The task is to find the biaxial strain in the (0001) plane that brings the elastic constant C33 of GaInN2 (R-3m) to 436.2 GPa, within 3.0 GPa, with PBEsol calculations in Quantum ESPRESSO. Calculations are available only at -3, -2, -1 and 0 %.

The initial run at 0 % yields 413.6 GPa. The value from the first run, made at an extreme setting, lies below the target. With the search thus confined to one side, -1 % follows and gives 435.0 GPa. This is close enough to the target, and two runs suffice.